Here is our question. At which biaxial strain in the (001) plane does the density of Mg2Zn5CdO8 (Cm) reach 5.214 g/cm³, within 0.004 g/cm³? We answer it with r2SCAN calculations in VASP. Only the following settings can be chosen for a run: -1, -0.5, 0, +0.5 and +1 %.

First we try 0 %. We obtain 5.167 g/cm³.

The current value is too low. Here the physics helps, since stretching a crystal usually lowers its density. The next setting is therefore -0.5 %. It gives 5.190 g/cm³.

Draw a straight line through the last two runs. It reaches the target at about -1.02 %. The nearest available setting is -1 %, which gives 5.213 g/cm³.

That is what we wanted. The target of 5.214 g/cm³ is reached within the tolerance, and the search ends after three runs.